Sought: the biaxial strain in its plane at which Bi3SbTe4Se2 (single layer) has a band gap of 0.91 eV, within 0.01 eV. Calculated with RPBE in SIESTA 5.4.2. Geometries come from a prior relaxation with PBEsol. The available settings are limited to -0.75, 0, +0.75 and +1.5 %.

First run at -0.75 %: 1.11 eV. The result of the first run, made at an end of the range, is too high. Only settings on one side are left, and 0 % comes next, giving 1.05 eV.

The last two runs, joined by a straight line, put the target at about +1.75 %. The run at +1.5 %, nearest available, gives 0.91 eV. This meets the target within the tolerance. The search ends after three runs.

The following table collects the runs in the sequence in which they were performed.

| strain (%) | band gap (eV) |
|---|---|
| -0.75 | 1.11 |
| 0 | 1.05 |
| 1.5 | 0.91 |